This search seeks the strain along [11-20] under uniaxial stress for which GeTe (R3m) has a volume per atom of 26.572 Å³, with a tolerance of 0.009 Å³. Each run is an SCAN calculation performed in GPAW. Within this study, a crystal can be evaluated at 0, +0.5, +1 and +1.5 % only.

Starting at 0 %, one obtains 26.392 Å³. So far the value is too low. It is known that stretching a crystal usually gives it more volume. The search therefore moves to +0.5 %, and the result is 26.451 Å³. According to a linear estimate based on the last two runs, the target should be met at about +1.53 %. At +1.5 %, the nearest setting that can be used, the result is 26.573 Å³. The result lies within the tolerance, so the search is concluded.